The objective is a pressure of -6.0 GPa for Cu (fcc), to within 0.6 GPa, by adjusting the volume per atom. Each run is a BLYP calculation in the unnamed code. Only the following settings can be evaluated: 12.682, 13.19, 13.697 and 14.204 Å³.

A first calculation at 14.204 Å³ yields -9.7 GPa. With the result too low, the next setting is chosen on the side indicated by physics: a smaller volume means a higher pressure. The run at 13.19 Å³ returns -4.0 GPa. A linear estimate from the last two runs places the target near 13.55 Å³. The run is therefore made at 13.697 Å³, the closest available setting, and gives -7.2 GPa. No setting is found. The target of -6.0 GPa falls between the results of 13.19 Å³ and 13.697 Å³, which are adjacent settings, and neither is within the tolerance. The result for 13.697 Å³, -7.2 GPa, is the closer of the two. Linear interpolation gives about 13.51 Å³ as the setting that would meet the target.